We calculate the density of states near the Fermi level of 11 crystals of space group Pmmm one by one with PBE in the unnamed plane-wave code until one reaches 0.834 states/eV per atom within 0.020 states/eV per atom.

The following table collects the volume per atom of the candidates from earlier calculations.

```
candidate   volume per atom (Å³)
Fe2Co3Ni3                  11.10
CoAgPdPt                   15.08
Zr2NbVSi4                  16.23
FeCoPd2                    13.62
NbVSi2                     14.52
Ti2TaNbRu4                 15.27
HfWSiGe                    16.59
Ti3NbSi4                   14.97
BaSrGa4                    27.96
Ti2SiGe                    15.45
TiNbSi2                    15.30
```

The choice follows a trend from earlier results for crystals of space group Pmmm: where the volume per atom is larger, the density of states near the Fermi level is mostly lower. First we calculate Ti2SiGe and obtain 0.610 states/eV per atom. To bring the value up, we take Fe2Co3Ni3, a crystal with a smaller volume per atom of 11.10 Å³. The result is 0.824 states/eV per atom. This crystal is the one the search looks for, so it ends here.